Question: at which biaxial strain in the (0001) plane does the mean nearest-neighbour distance of Sn5Se7S3 (P3m1) reach 2.63 Å, within 0.01 Å? Calculations with r2SCAN+D3(BJ) in VASP 6.6.1 are used to answer it. Runs are available only at -3, -1.5, 0, +1.5 and +3 %.

The first run, at 0 %, gives 2.66 Å.

Current result: too high. It is known that stretching a crystal usually moves its atoms apart. That points to -3 %, which gives 2.63 Å. The result meets the target (2.63 Å) within tolerance. Search complete.